# Setting the density of Mg5ZnTe6 (P-31m) by strain along [0001] under uniaxial stress

Objective: find the strain along [0001] under uniaxial stress at which the density of Mg5ZnTe6 (P-31m) reaches 5.07 g/cm³, within 0.01 g/cm³. Method: HSE06 calculations in the unnamed plane-wave code. The set of permitted settings is -2, -1, 0, +1 and +2 %. Runs outside this set are not possible.

The search starts at −2 %, which gives 5.18 g/cm³.

The current value is too high. Since stretching a crystal usually lowers its density, the next run uses −1 %. It gives 5.15 g/cm³.

Drawing a straight line through the last two points puts the target near +1.7 %. The run at +2 %, the closest available setting, gives 5.07 g/cm³.

This is within tolerance of the target, and the search ends.